Among crystals of space group P4/mmm, one with the right density

One by one, 13 crystals of space group P4/mmm can be calculated with SevenNet-l3i5 in SevenNet. The question is which of them has a density of 6.2 g/cm³, within 0.2 g/cm³. For each candidate, the table below gives its mean atomic mass, which is known beforehand.

```
candidate  mean atomic mass (u)
HfVCN                     63.86
La2HfNiO6                 61.10
ZrGe2SnO6                 45.12
SiGePb4                  154.92
MgCdO2                    42.18
TiSnPb2O6                 67.70
ZrHfSi2                   81.47
SrPdO2                    56.51
Zn4Te2SeS                 78.47
NbPb2BiO6                 81.23
La2TiNiO6                 48.04
La2ZrNiO6                 52.37
TaCo2Cu                   90.59
```

Earlier results for crystals of space group P4/mmm show that those with a higher mean atomic mass mostly have a higher density. This guides the choice of the next candidate.

1. For SiGePb4, the first candidate, the result is 8.6 g/cm³.
2. That is too high, so the next candidate should have a lower mean atomic mass: TaCo2Cu, at 90.59 u. It gives 12.1 g/cm³.
3. Against the rule of thumb, TaCo2Cu takes us further from the target. The mean atomic mass is evidently not the only thing that counts, and the search continues. Since the result is too high, the search turns to MgCdO2, whose mean atomic mass is lower at 42.18 u. Its result is 5.8 g/cm³.
4. A linear estimate from the last two results points to a mean atomic mass near 45.25 u. The closest remaining candidate is ZrGe2SnO6, with 45.12 u, and its result is 5.5 g/cm³.
5. Here the rule of thumb fails: ZrGe2SnO6 takes the result away from the target. Clearly the mean atomic mass is not the whole story, and the search goes on. Since the result is too low, the search turns to SrPdO2, whose mean atomic mass is higher at 56.51 u. Its result is 6.4 g/cm³.

This crystal meets the target, and the search stops here.